## Choice of the pressure for a wanted minimum direct gap in WGePbO6 (P2)

The pressure is sought at which the minimum direct gap of WGePbO6 (P2) reaches 3.59 eV, within 0.03 eV. This is answered by calculations with PBEsol in VASP. Calculations can be carried out at 0, 0.5, 1 and 2 GPa, and at no other settings.

At 0.5 GPa, a first value of 3.52 eV is obtained.
Too low a value is obtained. One run does not show the direction. A second run is therefore made at 1 GPa, with 3.40 eV.
By a linear estimate, about 0.21 GPa is needed. This is rounded to 0 GPa. There, 3.68 eV is obtained.
The target of 3.59 eV is bracketed by 0 GPa and 0.5 GPa. These settings are neighbours, so nothing lies between them. Neither result is within the tolerance. 0.5 GPa gives the closest value, 3.52 eV. The estimate from a straight line between the two is about 0.28 GPa.